## Biaxial strain in the (100) plane required for a target strain normal to the plane in ZrO2 (P4_2/mnm)

Target: a strain normal to the plane of −1.5 % for ZrO2 (P4_2/mnm), within 0.3 %. Variable: biaxial strain in the (100) plane. Method: PET-OMat-S+D3(BJ) in UPET. The available settings are limited to -2.4, -1.2, +1.2 and +2.4 %.

The first run, at −2.4 %, gives 3.1 %. Current result: too high. Because a crystal that is stretched in a plane usually gets thinner across it, the search moves to +1.2 %. Result: −1.6 %. The target is −1.5 %, and this result is within tolerance. The search ends after two runs. The interpolated setting for exactly −1.5 % is about +1.12 %.